Screening films that contain aluminium for a given ionisation energy

Candidates: 10 films that contain aluminium. Wanted: an ionisation energy of 4.6 eV, allowing 0.1 eV. Each is calculated in turn with PBEsol in VASP 6.6.1.

From previous calculations, the band gap of each candidate is as follows.

| candidate | crystal structure | film | band gap (eV) |
|---|---|---|---|
| Al5AsP2N2(11-20) | R3m | 3.6 Å | 1.83 |
| Al2O3(10-11) | R-3c | 7.9 Å | 3.73 |
| GaAlP2(11-20) | R3m | 3.9 Å | 1.96 |
| AlSb(11-20) | wurtzite | 8.7 Å | 1.22 |
| Al2Ga4BiSbP4(11-20) | – | 8 Å, Bi at the surface | 0.80 |
| Ga3AlAs4(11-20) | P3m1 | 4.0 Å | 1.78 |
| Li2AlAuAs2(11-20) | R3m | 4.3 Å | 1.77 |
| Al3Ga2B5N10(11-20) | – | 7 Å, Ga at the surface | 1.97 |
| ScAlN2(010) | Pmmn | 4.4 Å | 1.42 |
| AlGaSbP(11-20) | P3m1 | 16.4 Å | 0.37 |

Guide for the search: among films that contain aluminium, the band gap and the ionisation energy have mostly risen together in earlier results, a larger band gap going with a higher ionisation energy.

First candidate: Al5AsP2N2(11-20), ionisation energy 5.5 eV.

The value is too high, so the next pick has a smaller band gap. Al2Ga4BiSbP4(11-20), with 0.80 eV, gives 4.8 eV.

The last two results, joined by a straight line, meet the target at a band gap of about 0.51 eV. Of the remaining crystals, AlGaSbP(11-20) (0.37 eV) is closest. It gives 4.6 eV.

This is the crystal sought (target 4.6 eV). Search stopped after three runs.